Band gap of MoTe2 (P6_3/mmc) as a function of biaxial strain in the (11-20) plane

We seek the biaxial strain in the (11-20) plane that brings the band gap of MoTe2 (P6_3/mmc) to 0.914 eV, within 0.004 eV, using r2SCAN+rVV10 calculations in the unnamed code. The admissible settings are -0.75, 0, +0.75 and +1.5 %, and no others.

First result, at 0 %, is 0.869 eV.

The value is too low. One run does not give the direction, so a second run follows at +1.5 %: 0.912 eV.

This is within the tolerance, and the search ends.